# On the biaxial strain in the (0001) plane required for a given volume per atom in TaNbC2 (P-6)

The question addressed here is what biaxial strain in the (0001) plane gives TaNbC2 (P-6) a volume per atom of 11.98 Å³, allowing a deviation of 0.03 Å³. It is answered by calculations with LDA in VASP. The available settings are limited to -1.5, 0, +1.5 and +3 %.

Starting at 0 %, the calculation returns 11.77 Å³. So far the value is too low. It is known that stretching a crystal usually gives it more volume. The search therefore continues with +3 %, and the result is 12.19 Å³. A linear estimate from the last two results places the target near +1.5 %, so the next run is made at +1.5 %, yielding 11.97 Å³. The tolerance is satisfied with this run, which concludes the search after three runs.